## Biaxial strain in the (0001) plane as a means of setting the mean nearest-neighbour distance of GaCuSe2 (P6_3/mmc)

The aim here is to find the biaxial strain in the (0001) plane for which GaCuSe2 (P6_3/mmc) has a mean nearest-neighbour distance of 2.322 Å, within 0.001 Å, using PBEsol calculations in GPAW. Runs are limited to -3, -1.5, 0, +1.5 and +3 %, and no intermediate settings are available.

A first calculation is made at +3 % and gives 2.338 Å.

Physically, stretching a crystal usually moves its atoms apart. As the value so far is too high, the next run was made with 0 %, which yields 2.330 Å.

A straight line through the last two runs reaches the target at about −3.0 %. The nearest available setting is −3 %, which gives 2.322 Å.

This lies within the tolerance, and the search is complete after three runs in total.

The runs described above are listed in the table below in the order in which they were carried out.

| strain (%) | mean nearest-neighbour distance (Å) |
|---|---|
| 3 | 2.338 |
| 0 | 2.330 |
| −3 | 2.322 |